PBE+U calculations in VASP, done one candidate at a time, are used to find which of 11 crystals that contain sodium has a band gap on the k-point mesh within 0.10 eV of 0.98 eV. Gaps under 0.1 eV are given as zero. From earlier calculations we already know the formation energy of every candidate, as the following table shows.

| candidate | structure | formation energy (eV/atom) |
|---|---|---|
| Na8Tl6Co2O9 | P-3 | −1.21 |
| Na2LiCrF6 | Fm-3m | −3.07 |
| K2Na2V2O5 | P2_1/c | −2.00 |
| Rb3NaCo2F8 | P-3m1 | −2.70 |
| Ba2NaNi3O6 | Fmmm | −1.76 |
| Na4CrPdO5 | Cmcm | −1.71 |
| NaFe3F10 | I-42m | −2.55 |
| K2NaCrF6 | Fm-3m | −3.14 |
| Na3Li3NiO4 | P6_3mc | −1.61 |
| NaMnTl2O3 | P4_2/mnm | −1.32 |
| Na3Li5MnO6 | Cmc2_1 | −1.86 |

We can use a trend from earlier results for crystals that contain sodium: those with a higher formation energy mostly show a smaller band gap on the k-point mesh.

The first candidate is K2NaCrF6, and its band gap on the k-point mesh comes out as 4.23 eV.

Because the last result is too high, the next choice is Na4CrPdO5, a crystal with a higher formation energy (−1.71 eV/atom). It gives 0.91 eV.

That is within the tolerance, so the search ends with this crystal.